For RuBiO3 (R3c), the aim is a volume per atom of 11.67 Å³ within 0.02 Å³, reached by varying the biaxial strain in the (11-20) plane. The runs use PBEsol in Quantum ESPRESSO. Calculations are available only at the settings -1, 0, +1 and +2 %.

The opening run is made at 0 % and gives 11.78 Å³. It is known that stretching a crystal usually gives it more volume. As the result so far is too high, the search moves to -1 %, where the value is 11.67 Å³. This satisfies the tolerance, which concludes the search.